Which of the crystals of two elements has the wanted transverse speed of sound

Which of 12 crystals of two elements has a transverse speed of sound of 2.82 km/s, within 0.03 km/s? The transverse speed of sound is calculated with MEAM in LAMMPS, one candidate at a time.

The table lists the mean atomic mass of each candidate, which is already known.

```
candidate          mean atomic mass (u)
NiPd (C2/m)                       82.56
CoNi7 (Fm-3m)                     58.72
Co3Cu2 (Immm)                     60.78
AlPt (P2_13)                     111.03
Ni3Pd (P6_3/mmc)                  70.62
CoCu (Pmm2)                       61.24
Ni2Pd (CdI2 type)                 74.60
CoNi4 (I4/m)                      58.74
Ni5Pd2 (C2/m)                     72.33
FePd3 (Pmmn)                      93.78
Co2Ni5 (Immm)                     58.76
MnFe6 (C2/m)                      55.72
```

In earlier results for crystals of two elements, crystals with a higher mean atomic mass mostly show a lower transverse speed of sound, and the candidates are chosen accordingly.

CoNi7 is the first candidate. Its transverse speed of sound is 3.25 km/s. Too high. Next comes Ni2Pd, whose mean atomic mass is higher at 74.60 u, and it gives 2.70 km/s. Using a straight line through the last two results, the target mean atomic mass is about 71.14 u. Among the remaining candidates Ni3Pd is closest, at 70.62 u, and yields 2.83 km/s. This matches the target of 2.82 km/s within the tolerance, and after three runs the crystal sought has been found.